With PBE in VASP 6.6.1, 13 films with (110) faces that contain selenium are calculated one at a time until a surface energy within 0.010 J/m² of 0.143 J/m² is found.

The mean nearest-neighbour distance of each candidate is known from earlier calculations and is listed below.

```
candidate,crystal structure,film,mean nearest-neighbour distance (Å)
SiSe2(110),I-42d,12.1 Å,2.2575
Pb2SeS(110),P4/mmm,12.2 Å,2.8053
CuSe2(110),Pnnm,7.9 Å,2.3990
HgSe(110),zinc blende,20.0 Å,2.6736
ZnBeSe2(110),I-42d,5.8 Å,2.2452
GaAgSe2(110),I-42d,6.4 Å,2.4427
AgSe(110),zinc blende,10.5 Å,2.5428
InCuSe2(110),I-42d,8.3 Å,2.4425
MgPb2Te2Se(110),I4mm,6.3 Å,2.8537
CdSe(110),zinc blende,11.0 Å,2.6436
Sb4Te3Se3(110),C2/m,3.5 Å,2.7300
In2Se3(110),Imm2,3.9 Å,2.5444
Li2Se(110),antifluorite,4.3 Å,2.5057
```

Within films with (110) faces that contain selenium, the mean nearest-neighbour distance and the surface energy have so far tended to move in opposite directions, those with a larger mean nearest-neighbour distance mostly having a lower surface energy. This informs the selection.

First to be calculated is Li2Se(110), with 0.395 J/m².

Above target. Next: MgPb2Te2Se(110), larger mean nearest-neighbour distance (2.8537 Å). Result: 0.108 J/m².

A straight line through the last two results puts the target at a mean nearest-neighbour distance of about 2.8113 Å. Of the remaining candidates, Pb2SeS(110) (2.8053 Å) comes nearest, and it gives 0.151 J/m².

This is the crystal that was sought, and the search ends.